## The band gap of GeO2 (P3_221) as a function of biaxial strain in the (0001) plane

The goal is a band gap of 3.37 eV for GeO2 (P3_221), within 0.01 eV. We vary the biaxial strain in the (0001) plane and calculate with PBE in ABINIT 10.8.3. Calculations are available only at -1.2, 0, +1.2 and +2.4 %.

At 0 %, the result is 3.33 eV. This falls short of the target. A single run gives no direction. At +1.2 %, the result is 3.29 eV.

A straight line through the last two points meets the target near −1.2 %. We take −1.2 %, the nearest setting, which gives 3.37 eV. The result lies within the tolerance. The search ends after three runs.